The aim is to find which of 9 crystals of space group R3 has a mean nearest-neighbour distance of 1.961 Å, within 0.030 Å. The mean nearest-neighbour distance is calculated for one candidate at a time, with PET-MAD-S 1.6 in UPET 0.3.1. The mean atomic mass of each candidate is already known and listed below.

| candidate | mean atomic mass (u) |
|---|---|
| Al3Pd4Sn | 78.2 |
| Li2ZrWO6 | 38.5 |
| Al3Pd4Si | 66.8 |
| Co3PdSi3Ge | 55.0 |
| Al3GaPd4 | 72.0 |
| Al3Pd4Ge | 72.4 |
| Al3Pd4Pb | 89.2 |
| Hf3Si3N8 | 52.3 |
| Si3Ge3N8 | 29.6 |

Earlier results for crystals of space group R3 show that those with a higher mean atomic mass mostly have a larger mean nearest-neighbour distance. This guides the choice of candidates.

The first calculation is for Al3GaPd4. It yields a mean nearest-neighbour distance of 2.570 Å. The result is above the target. The next candidate, Li2ZrWO6, has a lower mean atomic mass of 38.5 u and gives 1.943 Å. This crystal is therefore the one that was sought.